Out of 13 crystals of space group Cmcm, we want the one with a longitudinal speed of sound of 2.335 km/s, within 0.200 km/s. Calculations use MACE-MPA-0 in MACE and treat one candidate at a time.

The table below lists the mean nearest-neighbour distance for each candidate, taken from earlier calculations.

| candidate | mean nearest-neighbour distance (Å) |
|---|---|
| BaCdSO | 2.4700 |
| LaSn4 | 3.1844 |
| LiTaO3 | 1.9308 |
| BaCaTi2O6 | 2.1183 |
| Pt3Si2 | 2.5002 |
| CsLuCdS3 | 2.7281 |
| AlNiRu | 2.5500 |
| K2AgBi | 3.2386 |
| ZrHfAl6 | 2.8136 |
| Na2SnO3 | 2.0895 |
| Ti2NbN3 | 2.1090 |
| CsCaI3 | 3.3213 |
| BaZr2SnO6 | 2.2230 |

What we know from crystals of space group Cmcm is that a larger mean nearest-neighbour distance tends to come with a lower longitudinal speed of sound. The choice of candidates follows from this.

For BaCdSO, the first crystal we calculate, the longitudinal speed of sound is 3.848 km/s. The value exceeds the target, so ZrHfAl6, with a larger mean nearest-neighbour distance of 2.8136 Å, comes next and gives 6.588 km/s. The value for ZrHfAl6 departs from the target, contrary to the guide. The mean nearest-neighbour distance is evidently not the only thing that matters, so we keep searching. As the value lies above the target, the search continued with CsCaI3, which has a larger mean nearest-neighbour distance of 3.3213 Å and gives 2.352 km/s. The answer is CsCaI3: its result, 2.352 km/s, meets the target. In total, three runs were needed.